This exercise finds the share of Zn replaced by Cd giving Zn3WN4 (Pmn2_1) a formation energy of -0.303 eV/atom, within 0.010 eV/atom. All runs are PET-OMat-S calculations in UPET. The calculations can be set up for the following settings and no others: 0, 16.7, 66.7, 83.3 and 100 %.

The search begins at 83.3 %, with a result of -0.058 eV/atom. This is too high, and one run does not show which way to go. A second run at 100 % gives -0.016 eV/atom. The wrong direction was taken. On the other side, at 16.7 %, the result is -0.242 eV/atom. Still on the same side of the target, we go on to 0 %. This gives -0.302 eV/atom. The deviation from the target of -0.303 eV/atom is within the tolerance, so no further runs are needed.